### Search over share of Ni replaced by Rh for the volume per atom of AlNi (CsCl type)

The share of Ni replaced by Rh at which AlNi (CsCl type) has a volume per atom of 12.552 Å³ (tolerance 0.070 Å³) is determined from a series of PBEsol calculations with VASP 6.6.1. Calculations are available only at 0, 25, 50, 75 and 100 %.

At 0 %, the calculation yields 11.724 Å³. Run 1 was placed at a boundary setting and returned a value below the target. All remaining candidates lie on one side of it. The next run, at 50 %, returned 12.570 Å³.

This is within the tolerance of the target, and the search ends. Interpolation between the runs puts the exact value of 12.552 Å³ at about 48.9 %.